We looked for the biaxial strain in the (001) plane that brings the mean nearest-neighbour distance of Fe3Co3Pt2 (P-4m2) to 2.575 Å, with a tolerance of 0.001 Å, using PET-OMat-S in UPET. The runs were limited to -1, -0.5, 0, +0.5 and +1 %, so no other settings were available to us.

The run at 0 % comes out at 2.593 Å. Our current value is too high. From physics we expect that stretching a crystal usually moves its atoms apart. Following that, we chose -0.5 %, and it gave 2.588 Å. Since the last step helped but did not reach the target, we continued to -1 %, which gives 2.575 Å. We stopped here, since this result is within the tolerance. In total the search took three runs.